# Locating the wanted maximum zone-centre phonon frequency without LO shift among crystals of three elements

Among 10 crystals of three elements, the workflow seeks one with a maximum zone-centre phonon frequency without LO shift within 10.00 cm⁻¹ of 379.02 cm⁻¹, calculating the maximum zone-centre phonon frequency without LO shift with r2SCAN in the unnamed plane-wave code for one candidate at a time.

Earlier calculations give the mean nearest-neighbour distance of each candidate:

```
candidate,structure,mean nearest-neighbour distance (Å)
AlMoO4,Cmmm,1.8948
NiPtSi2,Pmc2_1,2.3165
HfTa2C3,P-3m1,2.2488
ZrTaN2,P-6m2,2.2245
ZrHf3S8,P2/m,2.5185
LaFeSi,P4/nmm,2.5410
SrCuN,P6_3/mmc,2.3714
TaAl2Ni,I4/mmm,2.6646
CaSiAs2,I-42d,2.4939
Zr2HfS6,P-3m1,2.6925
```

In earlier results on crystals of three elements, mean nearest-neighbour distances and maximum zone-centre phonon frequencies without LO shift mostly move in opposite directions, a larger mean nearest-neighbour distance going with a lower maximum zone-centre phonon frequency without LO shift. The search relies on this.

1. The first candidate is ZrTaN2, with a maximum zone-centre phonon frequency without LO shift of 657.55 cm⁻¹.
2. To lower the result, ZrHf3S8 is tried, with a larger mean nearest-neighbour distance of 2.5185 Å. It gives 412.30 cm⁻¹.
3. The linear estimate from the last two results is a mean nearest-neighbour distance of about 2.5584 Å. The closest candidate left is LaFeSi, at 2.5410 Å, which gives 384.44 cm⁻¹.

With this crystal the target 379.02 cm⁻¹ is met, and the search ends after three runs.